This study addressed the strain along [010] under uniaxial stress required for a uniaxial stress of 3.725 GPa in Hf2TiVO8 (Pmm2), within 0.400 GPa. The uniaxial stress was calculated with PBEsol using VASP 6.6.1. Only the settings -1.6, -0.8, +0.8 and +1.6 % were available for the calculations.

We started at +0.8 % and obtained 1.905 GPa. The next step followed from the fact that more stretching needs more tensile stress. Given that the value so far was too low, +1.6 % was evaluated and produced 3.763 GPa. This met the target of 3.725 GPa within the tolerance, completing the search after two runs. Interpolation between the runs indicated that exactly 3.725 GPa would be reached at about +1.584 %.